The in-plane stress of MgGeN2 (P3m1) as a function of biaxial strain in the (0001) plane, with a search for a target value

For MgGeN2 (P3m1), I want the biaxial strain in the (0001) plane that puts the in-plane stress at 8.032 GPa, within 0.900 GPa. The runs use PET-OMAD-S in UPET. I could only run the calculations at -3, -1.5, +1.5 and +3 %.

My first run is at -3 % and yields -10.947 GPa. Because more stretching needs more tensile stress and the current value is too low, the next setting to try is -1.5 %. It gives -5.097 GPa. The last two runs, joined by a straight line, point to about +1.9 %. I take +1.5 % as the nearest setting and obtain 4.229 GPa. From a straight line through the last two points, the target should lie at about +2.7 %. The closest setting I can use is +3 %, and it gives 7.870 GPa. This is within the tolerance, so I stopped after four runs.